## Screening of crystals that contain niobium for a given Young's modulus

Which of 14 crystals that contain niobium has a Young's modulus of 248.76 GPa, within 9.00 GPa? Candidates are run in turn with PET-OMat-S in UPET. Earlier calculations give the following values of volume per atom for the candidates.

```
candidate  structure  volume per atom (Å³)
TiTaNbCo9       Amm2                11.845
TiNbGe2         Pmmm                16.686
NbWSi2Ge2       Cmmm                15.082
TiNbS4        P2_1/c                19.662
LiNbMoO6          R3                12.315
TiNb4CN4        C2/m                10.893
ScNbGe2       Pmn2_1                17.963
NbSi4C5         P3m1                11.268
NbAl2Co       P4/mmm                14.592
Nb5Te2S2        C2/m                19.472
YNbFe4         F-43m                14.482
TiTa2NbO8       Pmmm                11.851
TaNbW2Si8       Cmm2                14.232
NbVC2            P-6                11.115
```

In earlier results for crystals that contain niobium, volumes per atom and Young's moduli mostly moved in opposite directions: a larger volume per atom, a lower Young's modulus. This trend guides the selection here.

1. First candidate: Nb5Te2S2. Calculated Young's modulus: 151.76 GPa.
2. Since the result is below target, TiNbGe2 is chosen for its smaller volume per atom of 16.686 Å³. It gives 132.35 GPa.
3. The result for TiNbGe2 moved away from the target, against the rule of thumb. Volume per atom is therefore not the only factor. The search continues. Since the result is below target, LiNbMoO6 is chosen for its smaller volume per atom of 12.315 Å³. It gives 70.80 GPa.
4. Contrary to the guiding rule, LiNbMoO6 is further from the target. Other factors besides volume per atom are involved, and the search goes on. Since the result is below target, NbVC2 is chosen for its smaller volume per atom of 11.115 Å³. It gives 250.89 GPa.

This crystal meets the target, and no further candidates need to be checked.